Finding the biaxial strain in the (11-20) plane that gives SiC (wurtzite) a chosen mean nearest-neighbour distance

At which biaxial strain in the (11-20) plane does the mean nearest-neighbour distance of SiC (wurtzite) reach 1.891 Å, within 0.002 Å? Calculations with PBEsol in VASP answer this. Runs can be made at -2, -1, 0, +1 and +2 % only.

The search starts at +2 %. This gives 1.897 Å. The result so far was too high. Since stretching a crystal usually moves its atoms apart, the next run used 0 %. It gave 1.884 Å. A linear estimate from the last two runs puts the target near +1.1 %. The closest setting is +1 %, which gives 1.891 Å. The search ends at +1 %. The value there is 1.891 Å, which meets the target.